In this section I look among 10 crystals of space group P4/mcc for one whose formation energy is −0.378 eV/atom, to within 0.090 eV/atom. Each candidate was calculated in turn with PBEsol, using VASP 6.6.1. The following table summarises the mean nearest-neighbour distance of each candidate, taken from calculations carried out earlier.

| candidate | mean nearest-neighbour distance (Å) |
|---|---|
| TaS4 | 2.254 |
| TaTe4 | 2.866 |
| TaO4 | 1.633 |
| TaCl4 | 2.518 |
| TaSe4 | 2.570 |
| ZrTiPb2O6 | 2.118 |
| Nb4NiSn | 2.584 |
| NbTe4 | 2.867 |
| Hf4AlGa | 2.759 |
| Sr2ZrHfO6 | 2.174 |

In earlier results for crystals of space group P4/mcc, the mean nearest-neighbour distance and the formation energy have mostly risen together, a larger mean nearest-neighbour distance going with a higher formation energy. I follow this trend in picking the next candidate.

A first calculation, for TaCl4, gives −1.323 eV/atom. As the value is too low, I went on to TaTe4, whose mean nearest-neighbour distance of 2.866 Å is larger. The calculation gives −0.263 eV/atom. Too high. The next choice is therefore Hf4AlGa, with a smaller mean nearest-neighbour distance of 2.759 Å. Its result is −0.345 eV/atom. That matches the target of −0.378 eV/atom, and the search among the crystals is complete.